Which of 8 films that contain tellurium has an electron affinity of 4.16 eV, within 0.05 eV? To find out, we run PBE calculations in GPAW 26.7.0, one candidate per run. Before any of these calculations, the crystal structures had been relaxed with PBEsol, which is another method. Here is the band gap for every candidate, taken from earlier calculations:

```json
[
  {"candidate": "Mg2HgTe2Se(100)", "crystal structure": "Imm2", "film": "4.5 Å", "band gap (eV)": 1.91},
  {"candidate": "GeSnTe2(010)", "crystal structure": "Cm", "film": "8.6 Å", "band gap (eV)": 0.59},
  {"candidate": "Zn3Te2O(10-10)", "crystal structure": "–", "film": "11 Å, O at the surface", "band gap (eV)": 0.67},
  {"candidate": "RbAuTe(001)", "crystal structure": "Pmma", "film": "7.2 Å", "band gap (eV)": 1.93},
  {"candidate": "InAuTe2(11-20)", "crystal structure": "R3m", "film": "9.1 Å", "band gap (eV)": 0.76},
  {"candidate": "HgTe(110)", "crystal structure": "zinc blende", "film": "13.8 Å", "band gap (eV)": 0.36},
  {"candidate": "Bi3SbTe3Se3(010)", "crystal structure": "Cm", "film": "4.2 Å", "band gap (eV)": 1.33},
  {"candidate": "Zn3Te2Se(10-10)", "crystal structure": "–", "film": "11 Å, Se at the surface", "band gap (eV)": 1.59}
]
```

Here is what guides the choice: among films that contain tellurium, a larger band gap mostly goes with a smaller electron affinity, going by earlier results. Starting with Bi3SbTe3Se3(010), we get an electron affinity of 3.20 eV. This undershoots. The search turns to Zn3Te2O(10-10), whose band gap is smaller at 0.67 eV. The result is 4.33 eV. A linear estimate from the last two results suggests a band gap of roughly 0.77 eV. The nearest remaining candidate is InAuTe2(11-20), with 0.76 eV, and it gives 4.04 eV. So this is where the search ends up after three runs. From the results so far and the rule we used to steer it, the crystal we want should have a band gap between 0.67 eV and 0.76 eV, with 4.16 eV as the goal. None of the candidates we haven't tried yet falls inside that range. The closest result was for InAuTe2(11-20), at 4.04 eV.